Searching among crystals of space group Pm for a target mean nearest-neighbour distance

Which of 10 crystals of space group Pm has a mean nearest-neighbour distance of 1.5459 Å, to within 0.0200 Å? To answer this, the mean nearest-neighbour distance is calculated with rev-vdW-DF2 in Quantum ESPRESSO for one candidate at a time. The following table lists the candidates together with their known mean atomic mass.

| candidate | mean atomic mass (u) |
|---|---|
| Ga3SbTe4Se2 | 99.93 |
| AlBN2 | 16.45 |
| GeSnPb2S4 | 91.75 |
| Pb4Bi4Te5Se5 | 149.87 |
| Ge4TeSe3 | 81.88 |
| Pb4Te2SeS | 149.38 |
| Sn4Te2SeS | 105.13 |
| HfTiTe2Se2 | 106.58 |
| Ge4Te2SeS | 82.09 |
| Ge3SnTe2Se2 | 93.72 |

Among crystals of space group Pm, a higher mean atomic mass has in earlier results mostly gone together with a larger mean nearest-neighbour distance. The search draws on this tendency.

The first calculation, for Ge4TeSe3, gives a mean nearest-neighbour distance of 2.6021 Å. This result is too high, so a crystal with a lower mean atomic mass is taken next: AlBN2, with a mean atomic mass of 16.45 u. It gives 1.5373 Å. This crystal is therefore the one sought, and the search ends.